I looked for the biaxial strain in the (001) plane that brings the in-plane stress of Ti7NiSi8 (Pm) to -3.308 GPa, within 0.600 GPa, using PBEsol in VASP. The calculations can only be done at -2.4, -1.2, +1.2 and +2.4 %. Any answer has to come from that set.

The first setting tried is +1.2 %, which gives 2.723 GPa.

The current value is too high, and more stretching needs more tensile stress. That makes -1.2 % the sensible next step. It gave -3.417 GPa.

That sits within the tolerance of the target, so no further runs are needed. Total: two runs.

Between the calculated settings, interpolation puts exactly -3.308 GPa at around -1.16 %.